Among 13 crystals of two elements, a crystal with a density of 16.355 g/cm³ is sought, with a tolerance of 0.200 g/cm³. Each candidate is calculated in turn, using SevenNet-0 in SevenNet 0.13.0. The mean atomic mass of each candidate is already known and listed below.

\begin{tabular}{lrr}
\hline
candidate & structure & mean atomic mass (u) \\
\hline
LuAl3 & Cu3Au type & 63.98 \\
MgZn2 & cubic Laves & 51.69 \\
RbF & CsCl type & 52.23 \\
Ge3Sn5 & P-43m & 101.43 \\
FeGe2 & I4/mcm & 67.03 \\
Si5Ge7 & Cm & 54.07 \\
CoCu & C2 & 61.24 \\
Ti3Sn & P6\_3/mmc & 65.58 \\
TiPd & P4/mmm & 77.14 \\
TiCr2 & P6\_3/mmc & 50.62 \\
CuAu3 & Cu3Au type & 163.61 \\
SiSn & R3m & 73.40 \\
LiF & rock salt & 12.97 \\
\hline
\end{tabular}

Earlier results for crystals of two elements point to a relation between mean atomic mass and density. A higher mean atomic mass mostly comes with a higher density. The search is guided by this relation.

The search starts with Si5Ge7, which gives 4.064 g/cm³. Being below the target, this calls for a candidate with a higher mean atomic mass. Ge3Sn5, at 101.43 u, gives 5.301 g/cm³. A result that is too low calls for a higher mean atomic mass. The candidate CuAu3 has 163.61 u. It yields 16.348 g/cm³. This value is within the tolerance. The search thus ends after three runs with this crystal.